**Determination of the thickness of a film with (110) faces at which ZrN (rock salt) attains a given mean nearest-neighbour distance**

At what thickness of a film with (110) faces does the mean nearest-neighbour distance of ZrN (rock salt) come to 2.225 Å? A result within 0.004 Å is accepted, and each run is made with PET-OMat-S in UPET. The settings at which a calculation may be performed are restricted to 6.5, 9.8, 13 and 16.3 Å.

The search is begun at 9.8 Å, where 2.210 Å is found. As the result lies too low and one run gives no direction, a second calculation is carried out at 13 Å. It yields 2.226 Å. This value is accepted, as it lies within the tolerance of the target.